Our task is to find, among 11 crystals of space group Pm, a crystal whose density equals 5.482 g/cm³ within 0.200 g/cm³. Calculations with PBEsol in the unnamed code are carried out for one candidate at a time.

For all candidates, the mean atomic mass is known in advance. The values are as follows.

| candidate | mean atomic mass (u) |
|---|---|
| HfWO5 | 63.19 |
| Ti3WSi2Ge2 | 66.11 |
| Zr2TiNiSi4 | 50.17 |
| Al3Ga4InSbAs7 | 70.05 |
| CoNiCu4Ag2 | 73.44 |
| V3Ni4Si | 51.96 |
| ZrTi3Si4 | 43.40 |
| Al10Ni3PtRh | 49.59 |
| Ni2PdPtSi3Ge | 71.97 |
| Cs2AsPH4O8 | 31.48 |
| AlGa3SbAs2P | 67.34 |

Among crystals of space group Pm, a higher mean atomic mass has mostly gone together with a higher density in earlier results. We use this tendency to choose among the candidates.

The first candidate is Al10Ni3PtRh. Its density comes out as 5.229 g/cm³. Too low a value calls for a higher mean atomic mass. The next candidate is V3Ni4Si, at 51.96 u, and it yields 7.554 g/cm³. The value lies above the target, which points to a crystal with a lower mean atomic mass. For Zr2TiNiSi4, with 50.17 u, the result is 5.498 g/cm³. This crystal is therefore the one sought, and the search ends here.